The aim was to find, among 12 cadmium-doped crystals, a crystal whose change in volume per atom equals 2.612 % to within 0.100 %. Each candidate was calculated in turn using MACE-MPA-0 in MACE 0.3.16. The table below gives the distance to the site's neighbours of every candidate as known from previous calculations.

```
candidate    crystal structure                      defect  mean distance to neighbours (Å)
Y2InN3                  I4/mmm  Cd-doped, cell of 30 atoms                           2.5457
Al7Si                   P4/mmm  Cd-doped, cell of 64 atoms                           2.8960
Al2Ga2SbAs3               Amm2  Cd-doped, cell of 48 atoms                           2.6694
LiAgF2                   I-42d  Cd-doped, cell of 32 atoms                           2.1636
Th3In5                    Cmcm  Cd-doped, cell of 32 atoms                           3.2744
Al2Cu                   I4/mcm  Cd-doped, cell of 24 atoms                           3.0000
MgZn3Hg2S6                  Cm  Cd-doped, cell of 24 atoms                           2.5365
Li2WSnO6                    R3  Cd-doped, cell of 40 atoms                           2.1690
Zn3N2                     Ia-3  Cd-doped, cell of 40 atoms                           2.3059
AlGaFeCo                  P4mm  Cd-doped, cell of 32 atoms                           2.6084
BaCaSb4                     Pm  Cd-doped, cell of 24 atoms                           2.9958
KFeSe2                    C2/c  Cd-doped, cell of 32 atoms                           2.6505
```

For cadmium-doped crystals, previous calculations indicate that those with a larger distance to the site's neighbours mostly have a smaller change in volume per atom, and the next candidate was chosen on this basis. For the first candidate, Cd-doped Y2InN3, the calculation gave 0.611 %. The result lies below the target. The next candidate, Cd-doped LiAgF2, has a smaller distance to the site's neighbours (2.1636 Å) and gave 3.465 %. Fitting a straight line to the last two results suggests a distance to the site's neighbours of roughly 2.2778 Å. Cd-doped Zn3N2, at 2.3059 Å, is the closest of the candidates left and gave 1.625 %. Linear estimation from the two most recent results points to a distance to the site's neighbours of about 2.2296 Å. Among the remaining crystals, Cd-doped Li2WSnO6, with 2.1690 Å, is closest and gave 3.052 %. The search was therefore concluded without a match. The results, taken together with the guiding rule, place the distance to the site's neighbours of the sought crystal between 2.1690 Å and 2.3059 Å, whereas no remaining candidate lies in that interval. Of the crystals examined, Cd-doped Li2WSnO6 came nearest, with 3.052 %.